Search over biaxial strain in the (0001) plane for the target birefringence of GaAlN2 (R-3m)

The task is to determine the biaxial strain in the (0001) plane that brings the birefringence of GaAlN2 (R-3m) to 0.0103 within 0.0040. All runs use PBEsol in VASP. The accessible settings are limited to -2, -1, 0, +1 and +2 %.

Run 1 at +1 %: -0.0079.

This is below the target. One run does not show which direction to go, so a second run is made at 0 %. It gives 0.0119.

The target of 0.0103 is met within tolerance, and the search stops here.